**Target change in volume per atom among point defects in crystals that contain selenium**

Target: a change in volume per atom of -2.331 %, within 0.200 %, among 10 point defects in crystals that contain selenium. Each candidate is calculated in turn with r2SCAN+D3(BJ) in GPAW.

The table lists the distance to the site's neighbours of the candidates, taken from earlier calculations.

```
candidate    crystal structure                      defect  mean distance to neighbours (Å)
GaSe                  P6_3/mmc   C-doped, cell of 32 atoms                            2.119
Ga3InTe2Se2               P3m1  As-doped, cell of 32 atoms                            2.459
W3MoSeS7                  P3m1                    4.76% Sb                            2.746
TiMoSe4                  P-6m2                      25% Nb                            2.564
Nb2W2SeS7                 P3m1                    14.3% Sb                            2.999
Hf2Se3S                     Pm  Te-doped, cell of 24 atoms                            2.869
GaInTeSe                   R3m  As-doped, cell of 28 atoms                            2.430
PtTeSe                    P3m1  Al-doped, cell of 27 atoms                            2.619
Se                      P3_121   S-doped, cell of 27 atoms                            2.241
GeSnSe3S                  P3m1  Bi-doped, cell of 24 atoms                            2.851
```

For point defects in crystals that contain selenium, earlier results show distances to the site's neighbours and changes in volume per atom rising together in most cases, and the choice of candidates follows this.

The first candidate is TiMoSe4 with 25% Nb, with a change in volume per atom of 0.175 %. The result is too high. Next is S-doped Se, whose distance to the site's neighbours is smaller (2.241 Å), giving -0.239 %. To lower the result, C-doped GaSe is chosen for its smaller distance to the site's neighbours of 2.119 Å. It gives -2.255 %. This is within tolerance of the target, -2.331 %, so this crystal is the one sought. The search took three runs.